The aim is to find which of 10 crystals that contain lanthanum has a formation energy of -2.41 eV/atom to within 0.10 eV/atom. Candidates are taken one at a time and calculated with LDA in VASP 6.6.1. We start from results that are already available. Earlier calculations give the following values of mean nearest-neighbour distance for the candidates.

| candidate | mean nearest-neighbour distance (Å) |
|---|---|
| NaLaSn2O6 (Pmm2) | 2.117 |
| La2I3Br3 (Amm2) | 3.071 |
| La3LuO6 (Cm) | 2.279 |
| LaPd2Sb2 (P4/nmm) | 2.758 |
| LaYCu2O4 (P2/m) | 1.912 |
| LaTaO4 (P2/c) | 1.997 |
| LaH3O3 (P6_3/m) | 1.197 |
| LaSi6 (Cmcm) | 2.459 |
| La2CF (R-3m) | 2.613 |
| LaYTa2O8 (P2) | 1.983 |

In crystals that contain lanthanum, as earlier results show, the formation energy is mostly higher when the mean nearest-neighbour distance is larger. This served as our guide in the search.

1. The search begins with La2I3Br3. Its formation energy is -2.13 eV/atom.
2. Since the value is too high, the next choice is LaPd2Sb2, with a smaller mean nearest-neighbour distance of 2.758 Å. Its result is -0.91 eV/atom.
3. With LaPd2Sb2 the value went the wrong way, contrary to the rule of thumb. This shows that the mean nearest-neighbour distance alone does not decide the result, and the search goes on. Since the value is too high, the next choice is NaLaSn2O6, with a smaller mean nearest-neighbour distance of 2.117 Å. Its result is -2.46 eV/atom.

This is within the tolerance of the target value, so this crystal is the one we wanted and no further candidates need to be checked.